I wanted to know at which share of S replaced by Se the lattice parameter a of CoS2 (Pa-3) would come to 5.52 Å, within 0.02 Å. This was worked out with SevenNet-0 calculations in SevenNet. Calculations could be done only for the settings 0, 37.5, 62.5, 87.5 and 100 %, and no values between or beyond these were available.

A first run was made at 62.5 %. It gave 5.72 Å.

The value was above the target. Since one run could not show the direction, a second run was made at 100 %, which gave 5.85 Å.

A straight line through the last two runs reached the target at about 5 %. The nearest available setting was 0 %, which gave 5.51 Å.

This met the target of 5.52 Å within the tolerance, so the search was complete.

All the runs described above are listed in the table below, in the order in which they were carried out.

```
share replaced (%)  a (Å)
62.5                 5.72
100                  5.85
0                    5.51
```